For MgZnO2 (P3m1), the question is which biaxial strain in the (0001) plane gives a mean nearest-neighbour distance of 1.9759 Å within 0.0006 Å. Each run is a rigid-ion Morse calculation in LAMMPS. The answer is limited to the computed settings, which are -0.8, 0, +0.8 and +1.6 %.

The search begins at −0.8 % with a result of 1.9678 Å. The value so far is too low. Since stretching a crystal usually moves its atoms apart, the next run uses +0.8 %, which gives 1.9760 Å. With this run the target of 1.9759 Å is reached within the tolerance, after two runs in all. Exactly 1.9759 Å would lie at about +0.780 %, interpolated between the runs.